# BN (P6_3/mmc): finding the shear strain between [11-20] and [1-100] that gives a chosen minimum direct gap

The question here is at which shear strain between [11-20] and [1-100] the minimum direct gap of BN (P6_3/mmc) reaches 5.98 eV, within 0.01 eV. We answer it with HSE06 calculations in Quantum ESPRESSO. Structural relaxation had been done separately, with r2SCAN+rVV10, prior to the calculations reported here. The calculations are restricted to the following settings: 0, +2.25, +4.5 and +6.75 %.

A first calculation at +4.5 % gives a value of 5.85 eV. This is too low, and a single run does not show which way to go. A second run at +6.75 % gives 5.79 eV. A straight line through the last two runs reaches the target at about -0.4 %. The nearest available setting is 0 %, which gives 5.98 eV. The search is therefore complete after three runs.